Among 9 crystals that contain sulfur, we look for one whose effective hole mass lies within 0.1 mₑ of 1.3 mₑ. The calculations use SIESTA at the RPBE level, one candidate at a time. The crystal structures were relaxed beforehand with PBE. The minimum direct gap of each candidate is known from earlier calculations and is listed below.

| candidate | minimum direct gap (eV) |
|---|---|
| Mg2ZnCdS4 (P3m1) | 2.219 |
| Li4SnS3O (Cmc2_1) | 1.796 |
| Cd5Se4S (R3m) | 0.808 |
| Na2In2S3 (C2/m) | 1.543 |
| LuAlS3 (C2/m) | 1.905 |
| Li4ZrS3O (Cmc2_1) | 2.666 |
| Cd2HgSeS2 (P3m1) | 0.455 |
| Zr2HfGeS8 (Pmm2) | 0.304 |
| Li4TiS3O (Cmc2_1) | 1.940 |

Among crystals that contain sulfur, a larger minimum direct gap has mostly gone with a larger effective hole mass in earlier results. The search uses this to decide which candidate to try.

The search starts with Li4SnS3O. Its effective hole mass comes out at 1.0 mₑ.

The last result is short of the target, so the search moves to Li4ZrS3O, which has a larger minimum direct gap (2.666 eV). It returns 1.2 mₑ.

The value is close enough to 1.3 mₑ, so this is the crystal required.